# Which of the crystals of space group I-4 has the wanted volume per atom

Which of 13 crystals of space group I-4 has a volume per atom of 27.526 Å³, within 0.700 Å³? We calculate the volume per atom one candidate at a time with rev-vdW-DF2 in CP2K.

For all candidates, the mean atomic mass is known in advance:

| candidate | mean atomic mass (u) |
|---|---|
| ZnAl2Se4 | 62 |
| LiZnPTe4 | 88 |
| Cu2ZnSnS4 | 55 |
| Si5GeN8 | 23 |
| BNO4 | 15 |
| BPO4 | 18 |
| BAsO4 | 25 |
| Zr2SiGeO8 | 34 |
| SiGe5N8 | 36 |
| Mg2SiSnAs4 | 62 |
| GaIn2BAs4 | 76 |
| ZnIn2Se4 | 87 |
| AlGaCu2S4 | 44 |

In crystals of space group I-4, a larger volume per atom mostly goes with a higher mean atomic mass, according to earlier results. This guides the search.

First candidate: ZnAl2Se4, with 24.270 Å³.

Too low. Next is GaIn2BAs4, whose mean atomic mass is higher, at 76 u. The result is 23.374 Å³.

Against the rule of thumb, GaIn2BAs4 moves away from the target. The mean atomic mass is not all that matters. Since the result is too low, the next candidate has a higher mean atomic mass: LiZnPTe4, at 88 u, giving 31.427 Å³.

From the last two results, a straight line gives about 82 u for the mean atomic mass. We take ZnIn2Se4 (87 u) and get 27.563 Å³.

The result meets the target of 27.526 Å³, so this is our crystal.